We seek the biaxial strain in the (0001) plane at which AlNi (R-3m) attains a mean nearest-neighbour distance of 2.5058 Å to within 0.0010 Å, determining it through MEAM calculations in LAMMPS. Calculations are available only at 0, +1.5, +3 and +4.5 %, so the answer has to be drawn from these settings.

The opening run is made at 0 % and returns 2.5319 Å. A value that is too high at the very end of the range leaves only the settings on one side to be tried, and the search accordingly moved to +3 %, where the result was 2.5108 Å. Moving in the right direction without yet reaching the target, the search proceeds to +4.5 %, where the result is 2.5053 Å. As this result falls within the tolerance around the target of 2.5058 Å, the search stopped at this point. Interpolated between the runs, the setting for a value of precisely 2.5058 Å is about +4.36 %.